**Finding the biaxial strain in the (001) plane that gives CoNiPd2Ge4 (Pm) the required volume per atom**

This search finds the biaxial strain in the (001) plane that brings the volume per atom of CoNiPd2Ge4 (Pm) to 14.549 Å³, with a tolerance of 0.020 Å³. All runs were done with PBEsol in GPAW 26.7.0. Only the settings -1, 0, +1 and +2 % can be used here, so any value in between has to be judged from these runs.

Run 1 is at 0 % and yields 14.411 Å³. The current value is too low, and stretching a crystal usually gives it more volume. This points to +2 % as the next setting. The run gives 14.659 Å³.

The last two runs suggest, by a straight line, a setting of about +1.1 %. At +1 %, the closest available, the result is 14.537 Å³. This falls inside the tolerance, so no further runs are needed. In total the search took three runs.